### Finding the biaxial strain in the (0001) plane that gives Si (P6_3/mmc) the wanted maximum zone-centre phonon frequency without LO shift

Question: at which biaxial strain in the (0001) plane does Si (P6_3/mmc) reach a maximum zone-centre phonon frequency without LO shift of 516 cm⁻¹, to within 1 cm⁻¹? The answer comes from revPBE calculations run in ABINIT. Runs exist for -2.25, -1.5, -0.75 and 0 % and for no other settings.

We start at 0 %, which gives 495 cm⁻¹.

At the end of the range, the first run gave a value that is too low. That leaves settings on one side only. Next is -0.75 %, which gives 502 cm⁻¹.

A straight line through the last two runs reaches the target at about -2.25 %. The nearest available setting is -2.25 %, which gives 516 cm⁻¹.

It is within the tolerance, so the search is done after three runs.